Using PET-OMat-S in UPET 0.3.1, I looked for the strain along [0001] under uniaxial stress at which the mean nearest-neighbour distance of Ga2InN3 (R3) equals 2.0025 Å to within 0.0005 Å. I could only run the calculations at -0.8, 0, +0.8 and +1.6 %, so the answer has to come from those settings.

I began with 0 %, which gives 1.9994 Å. So far the value was too low. It is well established that stretching a crystal usually moves its atoms apart, so the next setting to try was +0.8 %, and it gave 2.0025 Å. That is close enough to the target of 2.0025 Å, so the search ends after two runs.